The task is to find which of 12 crystals that contain lutetium has a band gap of 1.659 eV, give or take 0.200 eV. Each candidate is calculated in turn with PBEsol, using VASP.

Here is the mean nearest-neighbour distance for each candidate, as found in earlier calculations.

```
candidate   structure  mean nearest-neighbour distance (Å)
LuGa2BiO6      P4/mmm                                 2.06
LuYPCl            R3m                                 2.69
LaLuScAlO6         R3                                 2.03
LuCuHgAs2        P3m1                                 2.60
LaLuO3          P-6m2                                 2.29
LiLu4AlSe8      F-43m                                 2.54
Lu2GaPt8Sb        R3m                                 2.72
Lu2AlAs3        P-6m2                                 2.76
LuY3Al2O9        P31m                                 2.01
LuB6            Pm-3m                                 1.81
LaLuSc2O6          R3                                 2.10
LuScO3           R-3c                                 2.01
```

Earlier results for crystals that contain lutetium show that those with a larger mean nearest-neighbour distance mostly have a smaller band gap. This trend guides the choice among the candidates.

The calculation for LuYPCl, the first candidate, gives 0.000 eV. Since the value falls short, the search moves to LaLuO3, whose mean nearest-neighbour distance of 2.29 Å is smaller. It gives 1.762 eV. With this, the target of 1.659 eV is met within the tolerance, and the search among the crystals is over.